Target: a maximum zone-centre phonon frequency without LO shift of 175.26 cm⁻¹, within 6.00 cm⁻¹, among 11 crystals that contain antimony. Candidates are computed one by one using PBEsol in VASP.

Earlier calculations give the mean nearest-neighbour distance of each candidate:

```
candidate    structure  mean nearest-neighbour distance (Å)
LaZn2SbO6          R-3                                 2.04
AlBiSb2          P-4m2                                 2.77
Al3Ga3Sb5As       P3m1                                 2.60
GaSb2AsP2        I-4m2                                 2.52
LiIn3Sb2Te2      P-4m2                                 2.78
LiAg2Sb        Heusler                                 2.87
Rb3Sb2Cl9         P321                                 2.76
Ca2AgSb        Heusler                                 3.22
Al2GaSb2As        Imm2                                 2.53
IrSbSe           P2_13                                 2.56
Na4HgSb2          R-3m                                 2.96
```

Earlier results show that, for crystals that contain antimony, the maximum zone-centre phonon frequency without LO shift is mostly lower when the mean nearest-neighbour distance is larger. This guides which candidate comes next.

We start with Rb3Sb2Cl9, which gives 299.12 cm⁻¹.

Too high. Next is Na4HgSb2, with the larger mean nearest-neighbour distance of 2.96 Å, giving 190.14 cm⁻¹.

Since the value is too high, we pick Ca2AgSb with its larger mean nearest-neighbour distance (3.22 Å) and obtain 174.23 cm⁻¹.

This lies close enough to the target of 175.26 cm⁻¹, which makes this crystal the answer.